Selecting among crystals that contain arsenic by effective hole mass

This search covers 11 crystals that contain arsenic. The target effective hole mass is 0.233 mₑ, with a tolerance of 0.010 mₑ. One candidate at a time is calculated with TPSS, using VASP. The crystal structures had been relaxed beforehand with a different method, PBEsol.

The following table lists the minimum direct gap of the candidates. Each value is taken from earlier calculations.

| candidate | structure | minimum direct gap (eV) |
|---|---|---|
| GaAlAs2 | Cm | 1.3 |
| K4Ag2BiAs | Amm2 | 1.3 |
| Al4Sb3As | Cm | 1.0 |
| Ga4As3P | Pmm2 | 0.9 |
| Al7SbAs5P | R3m | 1.0 |
| Al3SbAsP | Imm2 | 1.3 |
| Ga5SbAs2P2 | I-4m2 | 0.7 |
| B3SbAsP | Imm2 | 0.5 |
| Ca4As2O | I4/mmm | 1.5 |
| Al3As2P | P3m1 | 2.5 |
| GaB2Sb2As | Imm2 | 1.2 |

Earlier results for crystals that contain arsenic help here. In them, minimum direct gap and effective hole mass mostly increase together. The choice of candidate follows from this.

The first crystal tried is K4Ag2BiAs. The result is 1.563 mₑ.

The value is too high. We therefore choose a crystal with a smaller minimum direct gap. That crystal is B3SbAsP, with 0.5 eV. It gives 0.238 mₑ.

The value for B3SbAsP is 0.238 mₑ. This meets the target of 0.233 mₑ.